Goal for SiO2 (I4/mmm): find the biaxial strain in the (100) plane at which its volume per atom reaches 17.90 Å³, within 0.02 Å³. We calculate this with MACE-MPA-0 in MACE 0.3.16. The available settings are limited to -2, -1, 0, +1 and +2 %, and the answer must be sought among these.

We started at 0 % and got 17.81 Å³. +1 % is the next setting to try, since the current value is too low and stretching a crystal usually gives it more volume. It comes out at 17.82 Å³. The last step went the right way but not far enough, so we went on to +2 %. It gives 17.90 Å³. That matches 17.90 Å³ within the tolerance. Search finished.